Which share of Ag replaced by Pt sets the density of Ag2Au (C2/c) to a given value

Calculations with EAM in LAMMPS 22 Jul 2025 were used to find the share of Ag replaced by Pt at which the density of Ag2Au (C2/c) is 17.3 g/cm³, within 0.4 g/cm³. There are no runs outside 0, 25, 50, 75 and 100 %, so intermediate settings cannot be checked.

A first run at 75 % yields 19.3 g/cm³. Above the target, and one run cannot tell which way to move. At 25 %: 15.6 g/cm³. Fitting a line through the last two results puts the target near 48 %. I ran the nearest setting, 50 %: 17.5 g/cm³. That is close enough to 17.3 g/cm³ to be within the tolerance, so no further runs are needed.